From 10 crystals that contain strontium, a crystal with a formation energy of −0.882 eV/atom, within 0.080 eV/atom, was sought. Each candidate was calculated individually with MACE-MPA-0 in MACE 0.3.16.

Earlier calculations had given the volume per atom of every candidate. These values are collected in the following table.

```
candidate            volume per atom (Å³)
Sr2TiSnO6 (P4/mmm)                 13.011
Sr2LaTaO6 (P4/mmm)                 16.467
Ba2SrBiP (P4/mmm)                  40.355
SrCaBr4 (R-3m)                     32.463
BaSrHf2O6 (Imm2)                   14.429
SrLi2Ta2O7 (I4/mmm)                12.362
Sr2TiIrO6 (P4/mcc)                 12.486
SrSnO3 (Cmcm)                      13.752
SrPbO2 (P-3m1)                     17.862
SrSnCO (P3m1)                      19.335
```

Earlier results for crystals that contain strontium had shown a tendency for those with a larger volume per atom to have a higher formation energy as well, and the search made use of this.

The search began with SrLi2Ta2O7, which gave −2.961 eV/atom. Since the value fell short of the target, the next candidate had a larger volume per atom. This was SrCaBr4 (32.463 Å³), which gave −2.209 eV/atom. The value was below the target. A crystal with a larger volume per atom, Ba2SrBiP at 40.355 Å³, was calculated next and yielded −0.909 eV/atom. This matched the target of −0.882 eV/atom within the tolerance, so this crystal was the one being looked for.